# Finding the share of Sc replaced by Al at which ScN (rock salt) reaches a target Debye temperature

The question is at which share of Sc replaced by Al the Debye temperature of ScN (rock salt) reaches 1176.0 K, within 10.0 K. This can be answered with calculations using PBE in VASP 6.6.1. Only the following settings can be run: 0, 25, 50, 75 and 100 %.

A first run at 50 % comes out at 967.7 K. Too low so far. To see which way the value moves, a second run at 0 % is needed, and it gives 877.0 K.

The result got further from the target, so I switched direction and tried 75 %, which gives 1049.7 K. Still short of the target, though moving the right way, so I continued to 100 %, which gives 1176.7 K. That is within tolerance of the target, so the search stops here.